### Which of the crystals of three elements has the wanted minimum direct gap

Problem: which of the 15 crystals of three elements has a minimum direct gap of 1.94 eV, to within 0.10 eV? The minimum direct gap is calculated with LAK in VASP, one candidate at a time. The crystal structures had previously been relaxed with PBEsol.

The candidates are listed below with their mean atomic mass, which is known beforehand.

```
candidate	mean atomic mass (u)
YbNb2O6 (P4/mmm)	50.5
Ti3SiO8 (P2/m)	25.0
Hf2Se3S (C2)	104.3
Li4NF (I4_1/a)	10.1
Sc4AlN5 (C2/m)	27.7
Cd2SeS (P3m1)	84.0
MgZn5O6 (R3)	37.3
K4ZnAs2 (R-3m)	53.1
Zr3HfS8 (P-4m2)	59.1
Si2SnO6 (C2)	30.1
AgAu2N (P4/mmm)	129.0
Hf3Ge3N8 (P-6)	61.8
BaZrS3 (P6_3/mmc)	64.9
Mg5SeS4 (R3m)	32.9
Mg3ZnO4 (P4/mmm)	25.3
```

Earlier results for crystals of three elements show that those with a higher mean atomic mass mostly have a smaller minimum direct gap. This guides the choice.

1. Starting with Mg5SeS4, the calculated minimum direct gap is 3.81 eV.
2. Since the value exceeds the target, we choose a higher mean atomic mass: Cd2SeS (84.0 u), which gives 1.62 eV.
3. Linearly, the target corresponds to a mean atomic mass of about 76.5 u. Among the remaining crystals, BaZrS3, with 64.9 u, is nearest. It gives 0.27 eV.
4. BaZrS3 does not follow the rule of thumb: its result lies further from the target. Other factors besides the mean atomic mass matter, and we continue. Since the value falls short of the target, we choose a lower mean atomic mass: MgZn5O6 (37.3 u), which gives 1.88 eV.

The result agrees with the target of 1.94 eV within the tolerance, so this is the crystal sought.